### Tuning the minimum direct gap of K2S (antifluorite) by pressure

Task: find the pressure at which K2S (antifluorite) has a minimum direct gap of 2.81 eV ± 0.04 eV, using PBEsol in VASP. You can run the calculation at 0, 1.5, 3 and 6 GPa, but at no other setting.

The run at 0 GPa comes first and returns 2.56 eV. An extreme setting was tried first. Its result falls short of the target, which leaves settings on one side only. Next: 1.5 GPa, with 2.79 eV. That meets the target 2.81 eV within the tolerance. Search complete after two runs.